Here is a search problem. For La2SO2 (P-3m1), at which biaxial strain in the (0001) plane does the effective hole mass come to 1.68 mₑ within 0.02 mₑ? The runs use LDA in VASP. The structures used here were relaxed beforehand with r2SCAN. Keep in mind that results can be obtained for 0, +0.8, +1.6 and +2.4 % only, so those are the settings we can check.

Run one is at 0 % and yields 1.52 mₑ. We began at one end of the range and got a value below the target. The search can only continue in one direction now. Trying +0.8 % gives 1.62 mₑ. A straight line through the last two runs reaches the target at about +1.28 %. The nearest available setting is +1.6 %, and it gives 1.72 mₑ. The target of 1.68 mₑ lies between the results for +0.8 % and +1.6 %, which are neighbours among the available settings, but neither result is within the tolerance. The closest is +1.6 %, with 1.72 mₑ. A straight line between the two results would reach the target at about +1.28 %.